Target: a band gap of 1.722 eV, with a tolerance of 0.070 eV, from a pool of 13 crystals of four elements. We calculate candidates one by one with revPBE in PySCF. Before these calculations, the structures had been relaxed with PBEsol.

Here is the mean atomic mass of every candidate, which we know beforehand.

| candidate | structure | mean atomic mass (u) |
|---|---|---|
| TiNbRhMo | F-43m | 84.9 |
| BaSrTi2O6 | P4/mmm | 41.7 |
| Sr2ZrHfO6 | P4/mmm | 54.1 |
| KScTi2O6 | P4/mmm | 27.6 |
| GePbSeS | Pmn2_1 | 97.7 |
| Hf3ZnGa3Co2 | P-6 | 103.1 |
| NbPb2PO6 | Pmm2 | 63.4 |
| NbPb2AsO6 | Pmm2 | 67.8 |
| Zn2GaAgS4 | Pmn2_1 | 54.6 |
| K10Au2AsP3 | P3m1 | 59.5 |
| Al3InAs3P | Pm | 56.4 |
| Al3Ga3AsP5 | P3m1 | 43.3 |
| ScZrTaV | Pmm2 | 92.0 |

In earlier results for crystals of four elements, the band gap was mostly smaller where the mean atomic mass was higher. This tells us which candidate to try next.

1. The first calculation, for Sr2ZrHfO6, gives a band gap of 3.574 eV.
2. Too high, which points to a higher mean atomic mass. ScZrTaV, at 92.0 u, gives 0.000 eV.
3. Fit a straight line to the last two results and the target falls at a mean atomic mass of roughly 73.7 u. We take NbPb2AsO6, with 67.8 u, and get 0.000 eV.
4. Too low. We move to a lower mean atomic mass and take Zn2GaAgS4, with 54.6 u, which gives 1.680 eV.

That matches the target 1.722 eV within the tolerance, so this is the crystal we wanted.